This search covers 10 crystals that contain tin. The goal is a Debye temperature of 272.1 K within 20.0 K, and we calculate candidates one at a time using MACE-MPA-0 in MACE. For each candidate, the mean nearest-neighbour distance from earlier calculations is as follows.

| candidate | mean nearest-neighbour distance (Å) |
|---|---|
| ZnSnO2 (C2/m) | 2.1313 |
| SiGe2SnO8 (P2/m) | 1.8853 |
| Si2GeSnC (Cm) | 2.0919 |
| LaSn4 (Cmcm) | 3.1844 |
| PtSi5SnC5 (P3m1) | 1.9456 |
| Sn2Pb2Te3Se (Pmmm) | 3.1690 |
| KLaSn2O6 (P4/mmm) | 2.2079 |
| TiSnO3 (cubic perovskite) | 2.1351 |
| HfSi2SnO8 (P1) | 1.7600 |
| SiSn (zinc blende) | 2.6073 |

In earlier results for crystals that contain tin, the ones whose mean nearest-neighbour distance is larger mostly have a Debye temperature that is lower, so the mean nearest-neighbour distance is a useful guide here. To start, we calculate TiSnO3 and get 531.7 K. The result is too high, so the next mean nearest-neighbour distance should be larger. SiSn has 2.6073 Å. It gives 268.5 K. We have our answer: SiSn, with 268.5 K. That took two runs.